The question for Si3Ge5 (P-43m) is which share of Si replaced by C puts its lattice parameter a at 5.5451 Å, allowing 0.0500 Å either way. We find out with PET-OMat-S calculations in UPET 0.3.1. Calculations were possible only at 0, 33.3, 66.7 and 100 %.

Starting with 33.3 %, we get 5.3948 Å.

The result falls short of the target, and one run gives no direction, so the next run is at 66.7 %. It gives 5.1505 Å.

The straight line through the last two points meets the target at roughly 13 %. At 0 %, the closest available setting, the result is 5.6372 Å.

The results for 0 % and 33.3 %, two neighbouring settings, bracket the target of 5.5451 Å, but each lies outside the tolerance. The nearest is the one for 0 %, which gives 5.6372 Å. A straight line between the two results crosses the target at about 13 %.